Among 13 crystals that contain lithium, the task is to find one with a formation energy of -1.75 eV/atom, within 0.09 eV/atom. The formation energy is calculated with MACE-MPA-0 in MACE, one candidate at a time. Earlier calculations give the mean nearest-neighbour distance of each candidate, as listed below.

| candidate | structure | mean nearest-neighbour distance (Å) |
|---|---|---|
| Na3LiAl4O8 | C2 | 1.886 |
| Li2ZnO2 | P2_1/c | 1.934 |
| Li3Ga2Ag3 | P-6m2 | 2.810 |
| LiAlSn2O6 | R3 | 1.986 |
| Sr3LiSbO6 | R-3c | 2.175 |
| Li6HgCl8 | Fm-3m | 2.629 |
| Li2CS3 | P6_3/mcm | 2.021 |
| Li2S | antifluorite | 2.481 |
| Li3Sb | Fm-3m | 2.840 |
| CsLiCl2 | P4/nmm | 2.721 |
| Li4TiS4 | I-42m | 2.369 |
| Li2Si | R-3m | 2.500 |
| Li3Ag | P6_3/mmc | 2.830 |

The selection is guided by a trend seen in earlier results for crystals that contain lithium: a larger mean nearest-neighbour distance mostly comes with a higher formation energy.

The first candidate is Li2Si, and its formation energy comes out at -0.22 eV/atom. The result is above the target. We therefore move to a crystal with a smaller mean nearest-neighbour distance, namely Li2ZnO2 (1.934 Å), which gives -1.71 eV/atom. This is the crystal the search was looking for.